# Search among crystals of space group P-6m2 for a crystal with a set density

It is to be found which of 12 crystals of space group P-6m2 reaches a density of 3.5 g/cm³ to within 0.2 g/cm³. For this, r2SCAN calculations in VASP are run on one candidate at a time.

The following table gives the mean atomic mass, already known, for each candidate.

| candidate | mean atomic mass (u) |
|---|---|
| Cu3Mo | 71.6 |
| RbSrCO3F | 36.0 |
| CrMo2SiN4 | 41.0 |
| Na2BrN | 35.0 |
| Sn2SbCl | 98.7 |
| Mg4As2Se | 46.6 |
| Al2CdSnO6 | 38.1 |
| Nb2CN | 53.0 |
| NaLiSe2 | 47.0 |
| InCu2Ag | 87.4 |
| Ba2AgAuBi2 | 166.2 |
| Cs2HfPCl | 102.1 |

The selection is guided by a trend seen in earlier results for crystals of space group P-6m2: where the mean atomic mass is higher, the density is mostly higher as well.

1. A first calculation was made for Ba2AgAuBi2, giving 8.3 g/cm³.
2. Since the result was too high, InCu2Ag was chosen next for its lower mean atomic mass of 87.4 u. A value of 8.2 g/cm³ was obtained.
3. The last result lies above the target, which points to a crystal with a lower mean atomic mass. RbSrCO3F, at 36.0 u, produces 3.6 g/cm³.

This is the crystal that was looked for, and no further candidates are examined. In total, three runs were required.